Screening crystals of space group P4/mmm for a given Fermi velocity

Among 11 crystals of space group P4/mmm, which reaches a Fermi velocity of 3.871 ×10⁵ m/s to within 0.200 ×10⁵ m/s? Calculations with VASP 6.6.1 at the PBE level, one crystal at a time, decide it.

The table lists the volume per atom of each candidate, taken from earlier calculations.

```json
[
  {"candidate": "ZnGeTe2", "volume per atom (Å³)": 25.50},
  {"candidate": "Mn2NiAg", "volume per atom (Å³)": 14.49},
  {"candidate": "NbCu", "volume per atom (Å³)": 15.07},
  {"candidate": "Al2FeRu", "volume per atom (Å³)": 12.78},
  {"candidate": "TaCo2Rh", "volume per atom (Å³)": 12.97},
  {"candidate": "TaNbGe2", "volume per atom (Å³)": 18.18},
  {"candidate": "RuWN2", "volume per atom (Å³)": 10.19},
  {"candidate": "ZrInCN", "volume per atom (Å³)": 13.24},
  {"candidate": "Nb2SiC", "volume per atom (Å³)": 14.18},
  {"candidate": "SiTeH2", "volume per atom (Å³)": 15.98},
  {"candidate": "InTlSeS", "volume per atom (Å³)": 25.55}
]
```

Among crystals of space group P4/mmm, a larger volume per atom has mostly gone with a higher Fermi velocity in earlier results. The choice follows this.

Starting with NbCu, the Fermi velocity comes out as 5.311 ×10⁵ m/s. Too high. Next is RuWN2, with the smaller volume per atom of 10.19 Å³, giving 3.800 ×10⁵ m/s. The target, 3.871 ×10⁵ m/s, is met within tolerance, so the search ends with this crystal after two runs.